Which pressure gives MgAlInO4 (R3m) a minimum direct gap of 2.991 eV, within 0.010 eV? Runs with PBEsol in Quantum ESPRESSO 7.5 settle it. The search is limited to 0, 2, 4 and 6 GPa, as runs at other settings are not possible.

The search starts at 6 GPa, with a result of 3.058 eV. Starting at the extreme setting left a value that is too high. Every remaining setting lies on one side. The next run uses 2 GPa and gives 2.911 eV. A linear estimate from the last two runs puts the target near 4.2 GPa. The closest setting, 4 GPa, gives 2.986 eV. Close enough to the target. Search finished after three runs.

The table gives every run from this text in the order it was made.

| pressure (GPa) | minimum direct gap (eV) |
|---|---|
| 6 | 3.058 |
| 2 | 2.911 |
| 4 | 2.986 |